The density of NiBi (NiAs type) as a function of the share of Bi replaced by Sb

At which share of Bi replaced by Sb does the density of NiBi (NiAs type) come to 10.0 g/cm³, within 0.1 g/cm³? This question is answered here with SevenNet-l3i5 calculations in SevenNet. Only the settings 0, 16.7, 50, 83.3 and 100 % were available for the runs.

A first run was made at 16.7 % and gave 10.9 g/cm³. Since the value is too high and a single run cannot tell which direction to move in, a second run at 0 % was needed, and it gives 11.2 g/cm³.

Since the last change moved the value away from the target, I went to the other side instead, to 50 %, where the result is 10.0 g/cm³. Since this result lies within the tolerance, the search was complete after three runs.